Setting the thickness of a film with (110) faces for a target mean nearest-neighbour distance in GaP (zinc blende)

For GaP (zinc blende), the goal is a mean nearest-neighbour distance of 2.3480 Å, with a tolerance of 0.0020 Å. The setting to vary is the thickness of a film with (110) faces, and each run is an r2SCAN calculation in the unnamed plane-wave code. The available runs cover 3.8, 9.6, 15.4 and 21.1 Å and nothing in between.

At 9.6 Å, the first calculation yields 2.3373 Å.

The result lies below the target, and one run cannot tell whether to raise or lower the setting. A second run at 3.8 Å probes this and gives 2.2776 Å.

The value moved away from the target. We turn around and try 15.4 Å, which gives 2.3426 Å.

The direction was right, but the step was too short. A run at 21.1 Å, further along, yields 2.3473 Å.

This lies close enough to the target to end the search.